Using PET-MAD-S 1.6 in UPET, we search for the pressure at which the lattice parameter a of Ta2O5 (Cmmm) equals 3.823 Å, give or take 0.002 Å. Since calculations could be done at 0, 2.5, 5 and 7.5 GPa only, the question must be answered among these values.

At 0 GPa, the starting point, the result is 3.839 Å. At present the result is too high. We know that pressure usually shortens the lattice parameters, and this points towards 5 GPa. That setting gives 3.806 Å. From a straight line through the two latest points, the target should lie at roughly 2.4 GPa. A run at 2.5 GPa, the nearest setting to this, yields 3.822 Å. Since this is within the tolerance of the target value, the search is complete after three runs.

The runs described above are listed below in the order in which they were carried out.

| pressure (GPa) | a (Å) |
|---|---|
| 0 | 3.839 |
| 5 | 3.806 |
| 2.5 | 3.822 |